The share of Br replaced by Cl at which KH2Br3O (Pc) reaches a desired band gap

This search asks which share of Br replaced by Cl gives KH2Br3O (Pc) a band gap of 2.33 eV, to within 0.01 eV. Each step is a PBEsol calculation in CP2K 2026.2. Only the settings 0, 33.3, 66.7 and 83.3 % are available for calculation.

At 0 %, the calculation returns 2.11 eV.

The search starts at an extreme setting, and the value there is too low. That leaves only one direction to go. Setting 66.7 % comes next and yields 2.22 eV.

We continue in the same direction to 83.3 % and obtain 2.33 eV.

This one is within the tolerance, and the search finishes.